Finding the biaxial strain in the (010) plane that gives Al8Cu3Ir (C222) a desired mean nearest-neighbour distance

For Al8Cu3Ir (C222), we searched for the biaxial strain in the (010) plane that brings the mean nearest-neighbour distance to 2.5514 Å, allowing a deviation of 0.0040 Å, using r2SCAN as implemented in VASP 6.6.1. Runs are available at -3, -1.5, 0, +1.5 and +3 % and at no other settings.

Beginning at 0 %, we find 2.5210 Å. The value so far is too low. Since stretching a crystal usually moves its atoms apart, the next run moved to +1.5 %, which gave 2.5382 Å.

The linear estimate based on the last two runs is about +2.7 %. Running at +3 %, the nearest setting on offer, gives 2.5539 Å. This meets the target of 2.5514 Å within the tolerance, which concludes the search.